# Screening crystals that contain silver by minimum direct gap

Which of 8 crystals that contain silver has a minimum direct gap of 0.76 eV, within 0.06 eV? The minimum direct gap was calculated with r2SCAN+D4 in VASP, one candidate at a time. The candidates are listed below together with their mean atomic mass, which was already available.

| candidate | mean atomic mass (u) |
|---|---|
| LiAl2AgO4 (P-6m2) | 29.1 |
| GaInAg2O4 (P2/m) | 58.0 |
| AgInTe2 (P-4m2) | 119.5 |
| Li2AgSb (F-43m) | 60.9 |
| AgBO2 (I-42d) | 37.7 |
| BaLaAgTeO6 (F-43m) | 60.8 |
| Al2CuAgO4 (P-6m2) | 36.2 |
| Al2AgAuO4 (P-6m2) | 52.9 |

For crystals that contain silver, previous calculations suggest a simple rule: where the mean atomic mass is higher, the minimum direct gap is mostly smaller. The next candidate is picked accordingly.

The search begins with Al2AgAuO4, which gives 2.20 eV. Above the target, so the search turns to a higher mean atomic mass. For Li2AgSb, with a mean atomic mass of 60.9 u, the result is 0.79 eV. The search is finished: this is the crystal that was sought, found after two runs.